**Finding a target minimum direct gap among crystals of space group I4/mmm**

This search looked among 12 crystals of space group I4/mmm for one with a minimum direct gap of 2.4 eV, within 0.2 eV. Candidates were calculated one after another using PBEsol in Quantum ESPRESSO.

Values of the formation energy were available from earlier calculations for all candidates. They are collected in the table below.

```
candidate   formation energy (eV/atom)
Ba2MgI2Cl4                       -2.09
Ba2CdN2                          -0.37
Ca2SiO4                          -3.06
ZrPb2O4                          -2.05
CsLi2CuO2                        -1.25
Al2InN3                          -0.67
Ba3In2O6                         -2.20
YAlIn2N4                         -0.61
Mg6CdO7                          -2.48
Zr4GeO10                         -2.98
Sr2HfO4                          -3.26
Rb2MgF4                          -3.12
```

In earlier results for crystals of space group I4/mmm, those with a higher formation energy mostly had a smaller minimum direct gap, and this trend guided the search.

Ba2MgI2Cl4 was taken as the first candidate. Its minimum direct gap was 3.6 eV.

To bring the value down, a higher formation energy was needed. CsLi2CuO2, with a formation energy of -1.25 eV/atom, came next and gave 2.4 eV.

The value was within the tolerance, so this crystal was taken as the result of the search.